# Finding the biaxial strain in its plane that gives PtS2 (single layer) a chosen film height

The question now is at which biaxial strain in its plane the film height of PtS2 (single layer) reaches 2.31 Å, to within 0.02 Å. I answer it with PBEsol calculations in ABINIT. I can only run the calculation at 0, +1, +2 and +4 %, so I will restrict the search to these settings.

Starting at 0 %, I find 2.44 Å. My first run used a setting at one end of the range, and the value came out too high. That leaves settings on one side only, so I try +1 % next, which gives 2.40 Å. From a straight line through the two latest points I estimate about +3.2 %. So I run at +4 %, the nearest setting available, and find 2.28 Å. With the target somewhere between the results at +1 % and +4 %, I choose +2 % next. There I get 2.36 Å. Between +2 % and +4 % there is no further setting to try, and the target 2.31 Å lies between their results. Neither result is within the tolerance. I take +4 % as the closest, giving 2.28 Å, and estimate by a straight line that +3.2 % would hit the target.